Calculations with SevenNet-0 in SevenNet were used to find the biaxial strain in the (001) plane at which SiCO4 (P2) attains a density of 2.78 g/cm³, within 0.01 g/cm³. Results can be obtained at 0, +1.5, +3 and +4.5 %, and at no other settings.

The search was begun at 0 %, where 2.90 g/cm³ was obtained. Because stretching a crystal usually lowers its density, a value that is too high indicates on which side the next setting should lie. Accordingly, +1.5 % was tried, with a result of 2.84 g/cm³. A straight line through the last two runs reaches the target at about +3.0 %. The nearest available setting, +3 %, gave 2.78 g/cm³. This meets the target of 2.78 g/cm³: at +3 %, 2.78 g/cm³ is obtained. The search required three runs.

All runs are summarized below in chronological order.

\begin{tabular}{lr}
\hline
strain (\%) & density (g/cm³) \\
\hline
0 & 2.90 \\
1.5 & 2.84 \\
3 & 2.78 \\
\hline
\end{tabular}